Finding a crystal with a chosen change in volume per atom among point defects in crystals that contain selenium

Among 12 point defects in crystals that contain selenium, the aim is to find one whose change in volume per atom is -2.828 %, within 0.200 %. Each candidate is calculated in turn with PBEsol using VASP 6.6.1.

The candidates and their distance to the site's neighbours, as found in earlier calculations, are as follows.

| candidate | crystal structure | defect | mean distance to neighbours (Å) |
|---|---|---|---|
| MgCdSeS | R3m | P-doped, cell of 28 atoms | 2.53 |
| ZnHgTeSe | R3m | P-doped, cell of 28 atoms | 2.41 |
| Zn3Cd2Te2Se3 | R3m | S-doped, cell of 30 atoms | 2.41 |
| Cd4SeS3 | P3m1 | N-doped, cell of 32 atoms | 2.18 |
| CdSe | zinc blende | 6.25% Mn | 2.50 |
| MgMnTeSe | Cm | Bi-doped, cell of 32 atoms | 2.96 |
| Ca4Sb2Se | P-6m2 | 12.5% Sn | 3.08 |
| Cd2SeS | P3m1 | 5.56% Ag | 2.56 |
| Rh3Pb2Se2 | R-3m | As-doped, cell of 28 atoms | 2.64 |
| Mg2Zn2Se3S | P3m1 | 12.5% Al | 2.45 |
| ZnIn2Se4 | I-4 | Cd-doped, cell of 35 atoms | 2.63 |
| NbTl3Se2S2 | Fmm2 | 12.5% P, −2.4% biaxial strain in the (001) plane | 2.38 |

For point defects in crystals that contain selenium, earlier results suggest that the change in volume per atom is mostly larger where the distance to the site's neighbours is larger. The choice of candidates follows this trend.

Starting with Mg2Zn2Se3S with 12.5% Al, the change in volume per atom comes out at 1.155 %. The result is above the target. The next candidate, N-doped Cd4SeS3, has a smaller distance to the site's neighbours of 2.18 Å and gives -2.926 %. Since the value is within the tolerance, this crystal is the answer, and no further crystals need to be checked.